Which of these 16 crystals that contain lead has a density of states near the Fermi level of 0.34 states/eV per atom, to within 0.02 states/eV per atom? We find out by calculating candidates one after another with PBE+D3 in CP2K 2026.2.

Here is the mean nearest-neighbour distance of each candidate, taken from earlier calculations:

```
candidate    structure  mean nearest-neighbour distance (Å)
PbBi         CsCl type                                 3.46
LaPb3       Cu3Au type                                 3.49
Li2SiPbO4         Pmmm                                 1.96
PbBi            P4/mmm                                 3.50
Ge2SnPb           P3m1                                 2.72
Cu2SnPbTe4         I-4                                 2.69
Al2GePbI2         P3m1                                 2.86
LiPb         CsCl type                                 3.08
La6ZnPbC2       P4/mmm                                 2.81
Ag2SiPbO4         Pmmm                                 2.15
Li3Pb            Fm-3m                                 2.88
SrPb              Cmcm                                 3.30
GeSn2Pb3          Imm2                                 2.86
GePb3C2           Imm2                                 2.40
SiPb3             P3m1                                 2.81
Si2Ge3Pb2C          Pm                                 2.27
```

The choice is guided by earlier results for crystals that contain lead, where a larger mean nearest-neighbour distance usually came with a higher density of states near the Fermi level. The first candidate is SrPb, and its density of states near the Fermi level comes out at 0.45 states/eV per atom. Above target, so on to LiPb, where the mean nearest-neighbour distance is smaller (3.08 Å). It gives 0.33 states/eV per atom. That matches the target of 0.34 states/eV per atom, and the search ends with this crystal.